# Adjusting share of O replaced by Se to reach a set formation energy for HfTa3O8 (Pmmm)

Task: find the share of O replaced by Se at which the formation energy of HfTa3O8 (Pmmm) reaches -2.0243 eV/atom, within 0.1000 eV/atom. Calculations use PBEsol in VASP. Calculations are restricted to the settings 0, 37.5, 62.5, 87.5 and 100 %.

Run 1 at 100 %: -0.7191 eV/atom. Setting 62.5 % was chosen next. The first run, at the end of the available range, had given a value above the target, which leaves only settings on one side. The run with 62.5 % gives -1.4464 eV/atom. The last two runs, joined by a straight line, point to roughly 33 %. Run at 37.5 %: -1.9713 eV/atom. This meets the target: at 37.5 % the value is -1.9713 eV/atom, after three runs.

The following table records each of the runs above in the sequence in which they were made.

| share replaced (%) | formation energy (eV/atom) |
|---|---|
| 100 | -0.7191 |
| 62.5 | -1.4464 |
| 37.5 | -1.9713 |